To find the shear strain ε_xz at which AlN (wurtzite) has an energy above the undeformed crystal of 4.2 meV/atom, within 0.3 meV/atom, a series of LDA calculations was run in the unnamed code. Runs can be performed at +0.33, +0.67, +1, +1.33, +1.67 and +2 %, and at no settings in between.

The search begins at +1 %, with a result of 1.5 meV/atom. At this point the result is too low. It is known that the energy rises as the crystal is deformed further. This points the search toward +2 %, where the value is 5.9 meV/atom. With the target enclosed by the runs at +1 % and +2 %, the next calculation is placed at +1.67 %, where the result is 4.1 meV/atom. That value is close enough to the target of 4.2 meV/atom, and no further runs are needed.